Calculations with PBEsol in the unnamed plane-wave code were run on 12 crystals of space group P1 that contain nitrogen, one at a time, to find one whose band gap reached 1.578 eV within 0.100 eV.

Earlier calculations had given the mean nearest-neighbour distance for every candidate. These values are listed below.

```
candidate      mean nearest-neighbour distance (Å)
Zr2HfSi3N8                                  1.8062
B3PC6N2                                     1.5861
AlGa3In2N6                                  1.9596
TiTaNbCN2                                   2.0788
YSc2In2N5                                   2.2507
MgZn3Si4N8                                  1.8170
Al2GaInSbN3                                 2.0103
Mg4SiGeSn2N8                                1.9283
B3P2C6N                                     1.6357
Al2Ga3InAs2N4                               2.0381
Al2GaInN4                                   1.9314
ZrHf2Sn3N8                                  2.0425
```

The next candidate was chosen using earlier results for crystals of space group P1 that contain nitrogen, in which a larger mean nearest-neighbour distance mostly came with a smaller band gap.

A first calculation on Al2Ga3InAs2N4 gave a band gap of 1.224 eV. To bring the value up toward the target, a smaller mean nearest-neighbour distance was tried: AlGa3In2N6, at 1.9596 Å, which gave 1.321 eV. A straight line through the last two results put the target at a mean nearest-neighbour distance of about 1.7516 Å. Of those left, Zr2HfSi3N8 came nearest (1.8062 Å) and gave 2.504 eV. Fitting a straight line to the last two results pointed to a mean nearest-neighbour distance of about 1.9263 Å. Next was Mg4SiGeSn2N8, with 1.9283 Å, the nearest available. Result: 2.038 eV. Since the value was too high, the next candidate needed a larger mean nearest-neighbour distance. Al2GaInN4, at 1.9314 Å, was run and gave 1.636 eV. The value fell within the tolerance, so the search ended with this crystal.